## The film height of CaCl2 (single layer) as a function of the biaxial strain in its plane

The question here is which biaxial strain in its plane brings the film height of CaCl2 (single layer) to 2.765 Å within 0.007 Å, and we address it with r2SCAN in GPAW. Runs were possible at -1.2, 0, +1.2 and +2.4 % and at no other settings, which limits the question to these points.

At 0 %, the initial run gives 2.817 Å. The value is too high. Because one run cannot indicate the direction, a second one at +2.4 % is needed, and it gives 2.717 Å.

A straight line through the last two runs reaches the target at about +1.2 %. The nearest available setting is +1.2 %, which gives 2.769 Å. The value is therefore acceptable, and the search concludes after three runs in total.